Target: a shortest interatomic distance of 2.845 Å for GeTe (R3m), within 0.003 Å. Setting to vary: pressure. Each value is calculated with PBE in the unnamed code. Runs are possible only at 0, 3, 7, 15, 30, 50, 75 and 100 GPa.

First run: 0 GPa. Result: 2.852 Å. We try 15 GPa next, because the value is too high and pressure usually brings the atoms closer together. The run gives 2.810 Å. From the last two runs, a linear estimate gives about 2.5 GPa. The closest setting we can use is 3 GPa. This gives 2.837 Å. We stop here with no setting found. The results for 0 GPa and 3 GPa lie on either side of 2.845 Å, and no setting lies between them. Both miss the tolerance. The closest result is 2.852 Å, from 0 GPa. The target would be reached at about 1.4 GPa on a straight line.